The question addressed here is at which strain along [0001] under uniaxial stress the band gap of GaIn3P4 (R3m) reaches 0.357 eV, within 0.009 eV, and calculations with Quantum ESPRESSO at the PBE level are used to answer it. Only the settings -1, 0, +1 and +2 % are accessible to the calculations, which restricts the comparison to these points.

The first run, at +1 %, gives 0.332 eV. This value is too low, and since a single run cannot show which direction to take, a second run is made at 0 %, giving 0.377 eV. No available setting satisfies the target of 0.357 eV. The results for the adjacent settings 0 % and +1 % lie on either side of it without coming within the tolerance, and the nearer of them, 0 %, gives 0.377 eV. Interpolating linearly between the two suggests that the target would be reached at about +0.4 %.